### Candidates for a target elastic constant C11 among crystals that contain aluminium

Target: an elastic constant C11 of 329.47 GPa, within 10.00 GPa, among 13 crystals that contain aluminium. Each candidate is calculated separately with r2SCAN+rVV10 in the unnamed code.

Table: formation energy of the candidates, from earlier calculations.

\begin{tabular}{lrr}
\hline
candidate & structure & formation energy (eV/atom) \\
\hline
ScAlCu2O4 & P-3m1 & -2.4032 \\
AlInO3 & cubic perovskite & -2.1585 \\
HfAl2PbO6 & P4/mmm & -2.8051 \\
Sr4TaNbAl2O12 & I4/mmm & -3.3435 \\
TaAlPb2O6 & Fm-3m & -2.4961 \\
AlGa5N6 & P3m1 & -0.8705 \\
ScAlIn2O6 & P-6m2 & -2.6983 \\
Al3NiPt & P3m1 & -0.8295 \\
Al4TeSe2S & P3m1 & -0.7414 \\
Al2O3 & R-3 & -3.2908 \\
Al3As2P & P3m1 & -0.6430 \\
Al2O3 & R-3c & -3.3749 \\
HfAl2SnO6 & P4/mmm & -2.7336 \\
\hline
\end{tabular}

For crystals that contain aluminium, earlier results indicate that the elastic constant C11 is mostly lower when the formation energy is higher. This is used to select candidates. Al2O3 (R-3) is taken first. Result: 496.08 GPa. Too high. Moving to a higher formation energy, AlInO3 (-2.1585 eV/atom) is calculated next and gives 334.88 GPa. With a deviation from 329.47 GPa inside the tolerance, this crystal is the one sought.